## Dependence of the band gap of ZnS (P6_3mc) on strain along [1-100] under uniaxial stress

Calculations with PBEsol in GPAW 26.7.0 are used to determine the strain along [1-100] under uniaxial stress at which ZnS (P6_3mc) has a band gap of 2.024 eV, within 0.006 eV. Calculations are available only at -3, -2, -1 and 0 %, so the question can be answered only for these settings.

Starting at -1 %, the calculation returns 2.072 eV. The value is too high. Since one run alone does not indicate the direction, a second calculation follows at -3 %, yielding 2.012 eV. With the target enclosed by the values at -3 % and -1 %, a run at the intermediate setting -2 % follows. The result is 2.042 eV. The target 2.024 eV falls between the results for -3 % and -2 %, which are adjacent settings. Both miss the tolerance. Closest: -3 %, at 2.012 eV. A straight line between the two results crosses the target near -2.6 %.